It is to be found which of 13 elemental crystals reaches a Fermi velocity of 12.063 ×10⁵ m/s to within 0.300 ×10⁵ m/s. For this, r2SCAN-L calculations in VASP are run on one candidate at a time. Earlier calculations provide the mean nearest-neighbour distance of every candidate, as shown below.

```
candidate  structure  mean nearest-neighbour distance (Å)
Rh               bcc                                2.662
Li               fcc                                3.004
Rh              R-3m                                2.700
Ir               hcp                                2.737
Ru               bcc                                2.644
Ir          P4_2/mnm                                2.678
Ru               fcc                                2.694
Li               hcp                                3.032
Sn          I4_1/amd                                3.059
Mo               fcc                                2.832
Ag               bcc                                2.852
Ir               fcc                                2.740
Ru              Fmm2                                2.605
```

Among elemental crystals, a larger mean nearest-neighbour distance has mostly been found together with a higher Fermi velocity in earlier results. The choice of the next candidate is guided by this. A first calculation was made for Mo, giving 5.247 ×10⁵ m/s. To bring the result up, a candidate with a larger mean nearest-neighbour distance is needed. The next calculation is for Sn, with a mean nearest-neighbour distance of 3.059 Å, and gives 12.200 ×10⁵ m/s. The target of 12.063 ×10⁵ m/s is met by this crystal, so the search is ended here.